Finding the biaxial strain in the (10-10) plane at which SiO2 (P6_222) reaches a target in-plane stress

At which biaxial strain in the (10-10) plane the in-plane stress of SiO2 (P6_222) comes to 4.040 GPa, within 0.400 GPa, is settled here by calculations with optB88-vdW in SIESTA. Only the settings -2.4, -1.2, +1.2 and +2.4 % were available for the runs.

First, +1.2 % is tried, giving 2.149 GPa.

It is known that more stretching needs more tensile stress. With the present value too low, the next run therefore uses +2.4 %, which yields 4.285 GPa.

Since this result is close enough to the target of 4.040 GPa, the search ends.

An interpolation between the runs puts exactly 4.040 GPa at about +2.26 %.